This search goes through 12 crystals of three elements for a Debye temperature of 299.8 K, within 10.0 K. SevenNet-0 calculations in SevenNet 0.13.0 treat one candidate at a time. Below is the volume per atom for each candidate, as found in earlier calculations.

```
candidate,structure,volume per atom (Å³)
Si3Ge5Sn2,Imm2,24.6
NbNi6Mo,P-6m2,12.1
TiMoC,R3m,12.7
In5As2P3,I-4m2,27.5
Zr7VN8,P-3m1,12.3
Si7Ge3Sn2,P3m1,23.3
YSc4N5,R-3m,12.2
Lu2Hf2O7,Fd-3m,12.7
NbV5Pt2,P-4m2,14.7
Nb4WMo5,P4/mmm,16.9
Si5GeSn2,Cmm2,23.9
YGaN2,P-4m2,15.2
```

Among crystals of three elements, a larger volume per atom has mostly gone with a lower Debye temperature in earlier results. The choice follows this trend. Starting with In5As2P3 gives 245.7 K. Below the target. Si3Ge5Sn2 has a smaller volume per atom, 24.6 Å³, and gives 218.6 K. Si3Ge5Sn2 goes against the rule of thumb: its result lies further from the target. The volume per atom alone does not decide. The search goes on. Since the value is too low, Si7Ge3Sn2 is tried next for its smaller volume per atom of 23.3 Å³. It gives 306.2 K. The search ends at Si7Ge3Sn2: 306.2 K, after three runs.